The aim here is to find the share of Ge replaced by C at which SiGe (zinc blende) has a Debye temperature of 769.9 K, within 30.0 K, using PET-OMAD-S calculations in UPET 0.3.1. No intermediate settings are available, as runs are limited to 0, 25, 50, 75 and 100 %.

The search begins with a run at 0 %. The result is 409.1 K. With the first run at the limit of the range giving too low a value, the remaining settings all lie on one side of it. Of these, 50 % is taken next. The result is 544.6 K. This moves towards the target without reaching it. Continuing in the same direction, 75 % gives 760.9 K. With this value inside the tolerance, the workflow finishes.